The question is which biaxial strain in the (100) plane brings the volume per atom of WMoO6 (Imma) to 14.334 Å³, within 0.020 Å³. Calculations with r2SCAN in VASP answer it. The set of possible settings is limited to -0.5, 0, +0.5 and +1 %.

Run one is at 0 %. It gives 14.082 Å³. The value so far is too low. It is known that stretching a crystal usually gives it more volume. This points to +1 %. The run there gave 14.347 Å³.

The result lies within the tolerance. No further runs are needed. By interpolation, the setting for exactly 14.334 Å³ is about +0.951 %.